This search looked for the biaxial strain in the (100) plane at which Ti2VCN2 (C2/m) had a mean nearest-neighbour distance of 2.049 Å, within 0.001 Å. All runs used LDA in SIESTA. Only the settings -1.5, -1, -0.5 and 0 % were accessible to the calculations.

A first run was made at 0 %. It gave 2.053 Å. So far the value had been too high. It is established that stretching a crystal usually moves its atoms apart, so -0.5 % was chosen for the next run, and it gave 2.049 Å. That result was close enough to 2.049 Å, so the search stopped after two runs.